Goal: a density of 8.846 g/cm³ for HgSe (zinc blende), within 0.040 g/cm³, by tuning the pressure. Calculations: Stillinger-Weber in LAMMPS. Runs are possible at 0, 2, 4 and 6 GPa and at no other setting.

I started at 6 GPa and got 9.108 g/cm³.

So far the result is too high. I know that pressure raises the density, so the next setting to try was 2 GPa. It gave 8.553 g/cm³.

A straight line through the last two runs reaches the target at about 4.1 GPa. The nearest setting available is 4 GPa, which gives 8.839 g/cm³.

Close enough to 8.846 g/cm³. Search done.